The goal is to find, among 12 crystals that contain boron, a crystal whose effective hole mass is 0.47 mₑ to within 0.03 mₑ. The effective hole mass was computed with r2SCAN+rVV10 in VASP, candidate by candidate. Earlier calculations give the following minimum direct gap for the candidates:

```json
[
  {"candidate": "Ga2InBN4 (P3m1)", "minimum direct gap (eV)": 1.39},
  {"candidate": "ScBN2 (Pmma)", "minimum direct gap (eV)": 1.70},
  {"candidate": "GaBP2 (P-4m2)", "minimum direct gap (eV)": 0.95},
  {"candidate": "Sc5BN6 (R32)", "minimum direct gap (eV)": 2.44},
  {"candidate": "GaB2N3 (Fmm2)", "minimum direct gap (eV)": 4.12},
  {"candidate": "B2Se3 (R-3c)", "minimum direct gap (eV)": 1.23},
  {"candidate": "GaB2PN2 (I-4m2)", "minimum direct gap (eV)": 1.16},
  {"candidate": "InB2N3 (Cmcm)", "minimum direct gap (eV)": 1.07},
  {"candidate": "GaBP2 (P3m1)", "minimum direct gap (eV)": 1.33},
  {"candidate": "KMgBO3 (P6_3/mmc)", "minimum direct gap (eV)": 4.99},
  {"candidate": "B6AsN5 (R32)", "minimum direct gap (eV)": 2.07},
  {"candidate": "GaB5P3N3 (Amm2)", "minimum direct gap (eV)": 0.79}
]
```

For crystals that contain boron, earlier results suggest that those with a larger minimum direct gap mostly have a larger effective hole mass too. That helps narrow down which candidate to try.

1. The first candidate is GaB5P3N3, and its effective hole mass comes out at 0.23 mₑ.
2. That's below the target. Next is ScBN2, whose minimum direct gap is larger at 1.70 eV, and it gives 0.59 mₑ.
3. Going by a straight line through the last two results, the target sits at roughly 1.40 eV in minimum direct gap. Next is Ga2InBN4 (1.39 eV), the closest match left, at 0.65 mₑ.
4. Ga2InBN4 went in the opposite direction to what the minimum direct gap suggested, so the minimum direct gap is only a rough guide. Since the result is above the target, I picked a crystal with a smaller minimum direct gap, GaBP2 (P-4m2) with 0.95 eV, and got 0.24 mₑ.
5. Drawing a straight line through the previous two points, the target should be near a minimum direct gap of 1.20 eV. The nearest remaining candidate is B2Se3, at 1.23 eV, which gives 0.45 mₑ.

B2Se3 comes out at 0.45 mₑ, which is close enough to 0.47 mₑ. The search took five runs.